## Finding the right biaxial strain in the (001) plane for a chosen density in TiO2 (P4_2/mnm)

At which biaxial strain in the (001) plane does the density of TiO2 (P4_2/mnm) reach 4.393 g/cm³, to within 0.006 g/cm³? Calculations with Buckingham in LAMMPS can answer that. The search is confined to -1, -0.5, 0, +0.5 and +1 %, as these are the only settings at which runs can be made.

The search opens at 0 %, with a result of 4.367 g/cm³. It is well established that stretching a crystal usually lowers its density. Given that the current value is too low, -1 % is the natural next choice, and it yields 4.426 g/cm³.

A linear estimate puts the target at about -0.44 %. With -0.5 % as the closest available setting, the calculation returns 4.396 g/cm³. Close enough: the search is complete.

For reference, the following table collects each run from the account above, in the order it was done.

| strain (%) | density (g/cm³) |
|---|---|
| 0 | 4.367 |
| -1 | 4.426 |
| -0.5 | 4.396 |